To find the pressure that brings the minimum direct gap of K2NbSbO6 (P4/mmm) to 2.408 eV (within 0.050 eV), a series of PBEsol calculations was run in VASP. Only the following settings can be checked: 0, 5, 10, 15 and 20 GPa.

First, at 0 GPa: 1.342 eV. Run one was made at the end of the range and returned too low a value. That leaves settings on one side only. 10 GPa comes next and gives 1.938 eV. The next setting comes from a straight line through the last two runs, which hits the target at roughly 17.9 GPa. Nearest available is 20 GPa, with 2.399 eV. The result meets the target (2.408 eV) within tolerance. Search complete.